The question is which strain along [1-100] under uniaxial stress brings the minimum direct gap of AlGa5P6 (P3m1) to 1.318 eV, within 0.006 eV. Calculations with PBE in VASP answer it. Runs are possible only at -1, -0.5, 0, +0.5 and +1 %.

At 0 %, the first result is 1.370 eV.

The value exceeds the target. One run cannot show which way to go. A second run at +0.5 % gives 1.320 eV.

This matches the target within the tolerance. The search ends here.